Biaxial strain in the (110) plane that gives Ga2BiAs (P-4m2) the wanted volume per atom

Calculations with SevenNet-0 in SevenNet 0.13.0 are used to find a suitable biaxial strain in the (110) plane for Ga2BiAs (P-4m2). The target is a volume per atom of 27.81 Å³. The tolerance is 0.03 Å³. Calculations are restricted to the settings -2.25, -1.5, -0.75 and 0 %.

At 0 %, the first run gives 28.34 Å³. The current value is too high. It is known that stretching a crystal usually gives it more volume. The search therefore moves to −1.5 %, which gives 28.02 Å³. The last two results define a straight line. This line meets the target at about −2.48 %. The next run uses the nearest setting, −2.25 %, and gives 27.83 Å³. This meets the tolerance. The workflow ends the search.